Among 9 crystals of space group C2/m, one is sought whose volume per atom lies within 0.8 Å³ of 29.1 Å³. The volume per atom is obtained candidate by candidate from r2SCAN+D3(BJ) calculations in the unnamed plane-wave code.

For all candidates the mean atomic mass is available in advance:

| candidate | mean atomic mass (u) |
|---|---|
| AlGa3In2N6 | 45.8 |
| Sb2Te3 | 125.3 |
| Ti3CN2 | 30.6 |
| SbSe2 | 93.2 |
| MgCdCl4 | 46.4 |
| ZrSeS | 67.4 |
| NbMoS4 | 52.8 |
| Zr2TiTe6 | 110.7 |
| Hf3Se2S4 | 91.3 |

The choice is guided by earlier results for crystals of space group C2/m, in which a higher mean atomic mass is mostly accompanied by a larger volume per atom.

For MgCdCl4, the first candidate, the volume per atom comes out at 23.5 Å³. The result falls short of the target. The next candidate is therefore ZrSeS, whose mean atomic mass is higher at 67.4 u, and it yields 24.2 Å³. The value lies below the target, so Hf3Se2S4, whose mean atomic mass of 91.3 u is higher, is calculated next, giving 23.4 Å³. Contrary to the rule of thumb, Hf3Se2S4 lies further from the target, which shows that the mean atomic mass is not all that counts. With the result below the target, Zr2TiTe6 follows, having a mean atomic mass of 110.7 u, which is higher. Its result is 29.6 Å³. As the value meets the target of 29.1 Å³ within the tolerance, the search ends with this crystal.